Among 11 crystals of space group R3m, we look for one with a density of 5.57 g/cm³ within 0.20 g/cm³, calculating candidates one at a time with PET-MAD-S 1.6+D3(BJ) in UPET. The table gives the known mean atomic mass of each candidate.

| candidate | mean atomic mass (u) |
|---|---|
| Cd3Hg2Te5 | 138 |
| Cd5Se2S3 | 82 |
| Al2PN | 25 |
| Al4GaAsP4 | 38 |
| Hg5Se2S3 | 126 |
| Mg2Cd2HgS5 | 63 |
| Al4SbAs3 | 57 |
| Zn5Se2S3 | 58 |
| ZnCd4Te3Se2 | 106 |
| Bi4TeSe5 | 136 |
| LiAsNF | 29 |

For crystals of space group R3m, earlier results indicate that the density is mostly higher where the mean atomic mass is higher. This guides the choice. For the first candidate, Hg5Se2S3, the density is 7.71 g/cm³. Being too high, the result calls for a lower mean atomic mass. Mg2Cd2HgS5, with 63 u, gives 4.38 g/cm³. A linear estimate from the last two results places the target at a mean atomic mass of about 86 u. The closest remaining candidate is Cd5Se2S3, at 82 u, which gives 5.16 g/cm³. Too low. The next candidate has a higher mean atomic mass: ZnCd4Te3Se2, at 106 u, gives 5.71 g/cm³. This result is within tolerance of the target, so this is the crystal sought.